We search among 12 crystals that contain zirconium for one with a formation energy of -2.240 eV/atom within 0.100 eV/atom, computing one candidate at a time with r2SCAN in VASP 6.6.1. We take the mean nearest-neighbour distance of each candidate from earlier calculations and collect it in the table below.

| candidate | mean nearest-neighbour distance (Å) |
|---|---|
| ZrSiS (P4/nmm) | 2.6112 |
| Zr10AlGaSb6 (P-31m) | 2.8635 |
| ZrHfV4 (F-43m) | 2.7333 |
| Zr2HfPb3S9 (Cmmm) | 2.5745 |
| Zr3Hf3SN6O2 (Cm) | 2.1576 |
| Ca3ZrSn2O9 (Cmmm) | 2.1402 |
| ZrPd4Si (P-6) | 2.5941 |
| Ca2ZrHfO6 (Fm-3m) | 2.2089 |
| ZrHfTi6O16 (Pmmm) | 1.9654 |
| ZrSiGe4Sn2 (Pm) | 2.5463 |
| ZrPt (CsCl type) | 2.8952 |
| Cs2ZrCl6 (Fm-3m) | 2.7510 |

Earlier results for crystals that contain zirconium show that those with a larger mean nearest-neighbour distance mostly have a higher formation energy. This guides the choice of the next candidate.

We begin with Zr10AlGaSb6 and find -0.838 eV/atom.

Since the result is too high, we go to a smaller mean nearest-neighbour distance: Zr2HfPb3S9, at 2.5745 Å, gives -1.164 eV/atom.

The result lies above the target. We move to a smaller mean nearest-neighbour distance and choose Zr3Hf3SN6O2 (2.1576 Å), which yields -2.214 eV/atom.

This crystal is the one the search looks for, and the search ends after three runs.